I looked for the share of Se replaced by S at which the volume per atom of Sc2Ge2Se5 (P-3m1) comes to 21.3 Å³, within 0.1 Å³, using rVV10 in Quantum ESPRESSO 7.5. The available settings for runs are 0, 40, 60, 80 and 100 %, and no others.

At 0 %, the first run gives 24.3 Å³. With the first run at the limit of the range giving a value that was too high, every remaining setting lies on one side of it. Next in line was 40 %, which gave 23.0 Å³. A straight line through the last two runs reaches the target at about 92 %. The nearest available setting is 100 %, which gives 21.4 Å³. The result is within the tolerance. The search is finished after three runs.